Calculations with PBEsol, performed in Quantum ESPRESSO, are used to determine the biaxial strain in the (0001) plane at which LaYAl2O6 (R32) attains a volume per atom of 10.371 Å³, within 0.020 Å³. No settings other than -0.8, 0, +0.8 and +1.6 % are accessible to calculation.

Starting at 0 %, the calculation gives 10.490 Å³. At this stage the result was too high. It is known that stretching a crystal usually gives it more volume. Accordingly, the search moved to -0.8 %, where the calculated value was 10.366 Å³. As this is within the tolerance of the target value, no further runs were made. The search required two runs. An interpolation between the runs gives about -0.768 % for exactly 10.371 Å³.